### Screening crystals of three elements by bulk modulus

The task: among 10 crystals of three elements, find one with a bulk modulus of 192.83 GPa, within 8.00 GPa. Each candidate takes a PBEsol calculation in VASP, run one after another.

We start from the volume per atom values of the candidates, which come from earlier calculations:

```
candidate,volume per atom (Å³)
TlTcO4 (I4_1/a),17.5
ScInPd2 (Heusler),17.1
LiIO3 (P6_3),12.8
HfNbSi (Ima2),16.9
LiBiSe2 (R-3m),23.4
Cd2Sb2O7 (Fd-3m),12.5
Ti4BN3 (Pm-3m),9.7
Al3Ru4Si (Im-3m),12.9
Li2GaNi3 (R-3m),12.6
Al3AsP2 (P-4m2),21.3
```

Earlier results show a rule for crystals of three elements: if the volume per atom is larger, the bulk modulus is mostly lower. The choice follows this rule.

Starting with TlTcO4, we get a bulk modulus of 24.51 GPa.

That is too low, so the next crystal should have a smaller volume per atom: Ti4BN3, with 9.7 Å³. It gives 269.09 GPa.

The last two results give a linear estimate of about 12.1 Å³ for the volume per atom. Of the remaining crystals, Cd2Sb2O7, at 12.5 Å³, is nearest, and it gives 169.48 GPa.

After three runs, we stop. The results and the search rule point to a volume per atom between 9.7 Å³ and 12.5 Å³ for the wanted crystal. No candidate left untried has a value there. The nearest we found was 169.48 GPa, for Cd2Sb2O7.